# Thickness of a film with (11-20) faces needed for a target electron affinity in Zn3CdS4 (P3m1)

The question is which thickness of a film with (11-20) faces brings the electron affinity of Zn3CdS4 (P3m1) to 3.47 eV, within 0.02 eV. It is answered with PBE in VASP. Values are available at 3.9, 5.9, 7.8 and 9.8 Å. Other settings have no entries.

The first run, at 9.8 Å, gives 3.94 eV. At the end setting of the first run, the value was too high. So the search can only move one way. 7.8 Å comes next, with a result of 3.89 eV. This is closer, but not close enough. We go further, to 5.9 Å. The result is 3.79 eV. The last step helped, but not enough. Next is 3.9 Å. It gives 3.48 eV. This matches the target of 3.47 eV within the tolerance. The search stops after four runs.